### Which biaxial strain in the (001) plane gives AlGa3P4 (Amm2) the wanted strain normal to the plane

I want the biaxial strain in the (001) plane at which AlGa3P4 (Amm2) has a strain normal to the plane of -0.77 %, to within 0.10 %. To find it, I run PBEsol calculations in VASP 6.6.1. For the calculations, I am limited to -1.5, -0.75, +0.75 and +1.5 %.

A first run at -1.5 % yields 1.38 %. With the value too high, I use the fact that a crystal that is stretched in a plane usually gets thinner across it and pick +0.75 % next. This gives -0.70 %. The result lies within the tolerance, and I end the search.